## Screening of films with (11-20) faces for a given electron affinity

Calculations with LAK in VASP were used to find which of 9 films with (11-20) faces has an electron affinity of 2.9 eV, within 0.1 eV. We calculated one candidate at a time. The calculations used structures that had previously been relaxed with PBEsol. For each candidate, the band gap has been calculated previously. The values are collected below.

```
candidate,crystal structure,film,band gap (eV)
YHSe(11-20),P-6m2,7.6 Å,2.17
Ga4InP5(11-20),R3m,3.9 Å,2.25
ScTlSe2(11-20),R-3m,3.9 Å,2.43
MgSnN2(11-20),P3m1,3.4 Å,1.60
Al2Ga3Sb5(11-20),R3m,8.7 Å,0.92
Al2PN(11-20),P3m1,3.5 Å,3.05
MgO(11-20),P6_3/mmc,10.5 Å,3.60
Si3Sn(11-20),P3m1,"8.0 Å, H-capped",2.04
AlInP2(11-20),R3m,8.0 Å,1.99
```

Among films with (11-20) faces, a larger band gap mostly goes with a smaller electron affinity, according to earlier results. We use this to guide the search.

The first candidate was MgSnN2(11-20), with an electron affinity of 4.2 eV. With the result above the target, we turned to Al2PN(11-20), whose band gap of 3.05 eV is larger. It yielded 2.9 eV. It is therefore the crystal that was looked for. The search required two runs.